The task is to determine at which uniaxial strain along z the shortest interatomic distance of C (diamond) comes to 1.531 Å within 0.001 Å. Each run is a PBE calculation in the unnamed code. Only the settings -3, -2.5, -2, 0, +1.5, +2 and +2.5 % are open to calculation, so the search proceeds over this list alone.

Starting at 0 %, we find 1.547 Å. At this stage the value is too high. It is known that stretching a crystal usually moves its atoms apart, and so the setting -3 % should bring the value closer to the target. The run gives 1.531 Å. This falls within the tolerance, and with it the search ends after two runs in all.